### Finding the biaxial strain in the (001) plane at which FePO4 (Cmcm) reaches the wanted volume per atom

Using PET-OMat-S in UPET 0.3.1, I looked for the biaxial strain in the (001) plane that brings the volume per atom of FePO4 (Cmcm) to 10.956 Å³, to within 0.030 Å³. Keep in mind that we can run it at -2, -1, 0, +1 and +2 %, and at no other setting.

At +1 %, the first calculation gave 11.363 Å³. Up to now the value is too high. It is known that stretching a crystal usually gives it more volume. Following that, the search moves on to 0 %, where the result is 11.222 Å³. Going by a straight line through the last two points, the target should be reached near -1.9 %. The nearest available setting, -2 %, gave 10.953 Å³. That meets the target within the tolerance, so there was no need to go further. In all, the search used three runs.